At which pressure does Ba (bcc) reach a volume per atom of 51.07 Å³, within 0.80 Å³? We answer that by running PBEsol calculations in ABINIT. The runs are limited to 0, 1.5, 3 and 4.5 GPa, with nothing in between.

We start at 0 GPa and get 58.48 Å³. So far the result is too high. The physics helps here: pressure lowers the volume per atom. Following that, we pick 3 GPa, which comes out at 46.38 Å³. A straight line through the last two runs hits the target at about 1.8 GPa. The nearest setting we can use is 1.5 GPa, which gives 51.24 Å³. So we're within the tolerance, and that ends the search.